**Finding the pressure that gives MgF2 (rutile) its wanted mean nearest-neighbour distance**

The aim is to find the pressure at which MgF2 (rutile) attains a mean nearest-neighbour distance of 1.969 Å, to within 0.002 Å. Calculations with PBEsol in VASP 6.6.1 provide the answer. Runs are available at 0, 2, 4 and 6 GPa and at no other settings.

We begin at 0 GPa and obtain 1.984 Å. The current result is too high, and pressure usually brings the atoms closer together. The next run therefore uses 4 GPa and yields 1.954 Å. The two most recent runs define a straight line that meets the target at about 2.0 GPa. The run at 2 GPa, the nearest available setting, gives 1.968 Å. This is within the tolerance of the target value, so the search ends.